## A search among phosphorus-doped crystals for a given substitution energy

The task is to identify which of 8 phosphorus-doped crystals has a substitution energy within 0.050 eV of 1.323 eV, calculating the substitution energy with r2SCAN+rVV10 in VASP for one candidate at a time.

Values of change in volume per atom from earlier calculations are available for all candidates and are shown in the following table.

| candidate | crystal structure | defect | change in volume (%) |
|---|---|---|---|
| SnO | P4/nmm | P-doped, cell of 32 atoms | -1.546 |
| WSeS | P-6m2 | P-doped, cell of 24 atoms | -0.633 |
| MoTe2 | P6_3/mmc | P-doped, cell of 24 atoms | 1.132 |
| Si4SnC5 | Cm | P-doped, cell of 30 atoms | 3.520 |
| GeSb2Te3Se | Pm | P-doped, cell of 28 atoms | -2.435 |
| GeBiSbTe4 | R3m | P-doped, cell of 28 atoms | -2.991 |
| NbW2SnS8 | P-6m2 | P-doped, cell of 36 atoms | 0.178 |
| PbSb2Te4 | R-3m | P-doped, cell of 28 atoms | -2.941 |

For phosphorus-doped crystals, earlier results indicate that the substitution energy is mostly higher where the change in volume per atom is larger. The choice of candidates follows this trend.

For P-doped GeBiSbTe4, the first candidate, the substitution energy comes out at 1.085 eV. Too low. Next is P-doped GeSb2Te3Se, whose change in volume per atom is larger at -2.435 %. Result: 1.162 eV. The last two results, on a straight line, place the target near a change in volume per atom of -1.272 %. We take P-doped SnO, the closest of the rest at -1.546 %, and obtain 1.296 eV. The search therefore ends: this is the crystal sought.